Which of 12 crystals that contain gallium has an effective electron mass of 0.52 mₑ, within 0.02 mₑ? We calculate the effective electron mass with PBE in SIESTA 5.4.2, one candidate at a time.

Each candidate's minimum direct gap has been calculated before. The values are listed below.

```
candidate    structure  minimum direct gap (eV)
YGaO3             R-3c                    3.637
Ga7InAs3P5          Cm                    0.904
AlGaS3              Cm                    1.195
LiGaSeS     I2_12_12_1                    2.400
LuAlGa2O6           Cm                    2.427
Ga2Ge2O7         Fd-3m                    0.662
Al2GaIn2P5          C2                    1.687
YAlGa2O6            R3                    3.423
ScGaCu2O4        P-3m1                    1.329
GaInN2          Pmc2_1                    0.433
LuAl2GaO6           Cm                    3.027
ZnAlGaO4           R3m                    1.880
```

We use a trend from earlier results. In crystals that contain gallium, the effective electron mass is mostly larger when the minimum direct gap is larger.

The search begins with Al2GaIn2P5, which gives 0.12 mₑ. Since the result is too low, we choose a crystal with a larger minimum direct gap. This is YAlGa2O6, at 3.423 eV. Its result is 0.33 mₑ. The result is below the target. Next: a crystal with a larger minimum direct gap, namely YGaO3 (3.637 eV). Result: 0.51 mₑ. This crystal meets the target of 0.52 mₑ. The search ends after three runs.